## Finding the pressure that gives LaInSb (I4_1md) a chosen density

At which pressure does LaInSb (I4_1md) reach a density of 6.77 g/cm³, within 0.01 g/cm³? We answer this with PBE calculations in SIESTA 5.4.2. Runs can only be done at 0, 0.5, 1, 1.5 and 2 GPa.

The first run, at 0.5 GPa, gives 6.57 g/cm³.

The value so far is too low. Since pressure raises the density, the next run uses 1.5 GPa, which gives 6.70 g/cm³.

From a straight line through the two latest results, the target should lie near 2.04 GPa. The closest setting, 2 GPa, gives 6.76 g/cm³.

Target reached: 2 GPa gives 6.76 g/cm³, using three runs in total.